### Mean nearest-neighbour distance of TiNbSi2 (Immm) as a function of strain along [010] under uniaxial stress

The aim is the strain along [010] under uniaxial stress at which TiNbSi2 (Immm) has a mean nearest-neighbour distance of 2.5883 Å, within 0.0010 Å. Runs with PET-MAD-S 1.6 in UPET are used to find it. The available settings are limited to -3.6, -2.4, -1.2 and 0 %.

Starting at 0 % gives a value of 2.5795 Å. An end-of-range setting was used first. Its value was too low, and only one direction was left open. The next run, at −2.4 %, gave 2.5973 Å. A straight line through the last two runs reaches the target at about −1.2 %. The nearest available setting, −1.2 %, gives 2.5883 Å. The target of 2.5883 Å is met within the tolerance, and the search is complete.